Our target is a minimum direct gap of 0.582 eV, with a tolerance of 0.050 eV. The candidates are 17 crystals that contain selenium. We compute their minimum direct gaps one by one with AM05 in SIESTA. The crystal structures were relaxed beforehand with PBE.

The table below gives the known mean atomic mass of every candidate.

| candidate | structure | mean atomic mass (u) |
|---|---|---|
| ZnSe | zinc blende | 72 |
| Cd4SeS3 | P3m1 | 78 |
| Zn4HgTeSe4 | Imm2 | 91 |
| Zn2SeS | P6_3mc | 60 |
| Pb2SeS | R-3m | 131 |
| Pb5SeS4 | Immm | 124 |
| Ge3SnTe3Se | Cm | 100 |
| GaAgSe2 | I-42d | 84 |
| Li3LaSeC | P3m1 | 42 |
| MgCdSe2 | P3m1 | 74 |
| Ge2Sn2Te3Se | Cm | 106 |
| MgPbSeS | Pmm2 | 86 |
| GaHgTeSe | C2 | 119 |
| Cd4TeSe2S | Cm | 96 |
| Mg4CdSe5 | R3m | 60 |
| Mg5TeSe3S | Imm2 | 52 |
| LaAsSe3 | P2_1/m | 90 |

Earlier results for crystals that contain selenium show a trend. Those with a higher mean atomic mass mostly have a smaller minimum direct gap. We use this to guide the choice. We start with Pb2SeS. The calculation gives 0.478 eV. The result falls short of the target. The next candidate should have a lower mean atomic mass. We take Pb5SeS4, whose mean atomic mass is 124 u, and obtain 0.499 eV. The linear estimate gives a mean atomic mass of 96 u. The best match left is Cd4TeSe2S, at 96 u. The calculation gives 0.488 eV. The rule of thumb fails for Cd4TeSe2S. Its result lies further from the target. The mean atomic mass is only a rough guide, and we continue. We are below the target. We therefore move to a lower mean atomic mass. The candidate LaAsSe3 has 90 u and gives 0.609 eV. The tolerance is met. We have found the crystal after four runs.